Biaxial strain in its plane required for a target mean nearest-neighbour distance in PtSn2Se2S4 (single layer)

The biaxial strain in its plane at which the mean nearest-neighbour distance of PtSn2Se2S4 (single layer) reaches 2.492 Å, within 0.001 Å, is sought by calculations with r2SCAN in the unnamed plane-wave code. Only the settings -1.6, -0.8, 0, +0.8 and +1.6 % are available for runs.

At 0 %, a value of 2.487 Å is obtained in the first run. Because stretching a crystal usually moves its atoms apart, and the value so far is too low, the search was moved to +0.8 %. A value of 2.492 Å was found. This lies within the tolerance of the target, and the search is stopped here.